Our question concerns MgSiN2 (I-42d): what strain along [001] under uniaxial stress brings its transverse strain to 0.180 %, give or take 0.040 %? To find out, we run PBEsol calculations in ABINIT 10.8.3. You are limited to the settings -1, -0.5, +0.5 and +1 %, and no runs can be made at values in between.

As a starting point we take +1 %, and the result is -0.381 %. Our current result is too low, and we know that a crystal that is stretched in one direction usually shrinks across it. This tells us which side of the range to search, and the next run, with +0.5 %, gives -0.191 %. Fitting a straight line through the last two runs, we expect the target at about -0.48 %, so the next run is at -0.5 %, the nearest possible setting. It gives 0.192 %. This lies within the tolerance of the target, so the search ends here.